### The band gap of SiGeN2O (Cc) and the biaxial strain in the (100) plane needed to reach a given value

The question for SiGeN2O (Cc) is this: at which biaxial strain in the (100) plane does its band gap come to 5.83 eV, within 0.01 eV? Calculations with PBE0@PBE in GPAW 26.7.0 will tell us. Before these calculations were made, the crystal structures had been relaxed with a different method, PBE. The only settings at which we can run the calculation are 0, +0.5, +1 and +1.5 %.

We begin at +0.5 %, where the calculation yields 5.89 eV.

This is too high, and a single run does not tell us which way to move, so we make a second run at +1.5 %. It gives 5.76 eV.

By a linear estimate from the last two runs, the target should lie at about +0.96 %. The run at +1 %, the nearest setting available, gives 5.83 eV.

That falls within the tolerance, so no further runs are needed, and the search is complete after three runs.